We looked for a density of 6.8 g/cm³, within 0.1 g/cm³, among 8 crystals of space group R3 that contain germanium. One candidate at a time was calculated with AM05 in SIESTA.

The following table lists the mean atomic mass, which is known for every candidate.

| candidate | mean atomic mass (u) |
|---|---|
| Ni4Si3Ge | 48.96 |
| Mg2HfGeO6 | 39.57 |
| TiNi8Si6Ge | 47.41 |
| Mg2SiGeO6 | 24.53 |
| Cd2GeSnO6 | 51.22 |
| Zn2GeSnO6 | 41.81 |
| Mg2GeSnO6 | 33.59 |
| Mg2ZrGeO6 | 30.85 |

In earlier results for crystals of space group R3 that contain germanium, crystals whose mean atomic mass is higher mostly have a higher density. We rely on this trend when selecting candidates.

For the first candidate, Zn2GeSnO6, the density came out as 6.5 g/cm³.

With the result below the target, we turned to Ni4Si3Ge, whose mean atomic mass of 48.96 u is higher. It yielded 7.1 g/cm³.

From the last two results, a linear estimate puts the target at a mean atomic mass of roughly 45.39 u. Among those left, TiNi8Si6Ge is nearest with 47.41 u. It yielded 6.8 g/cm³.

It is therefore the crystal that was looked for. The search required three runs.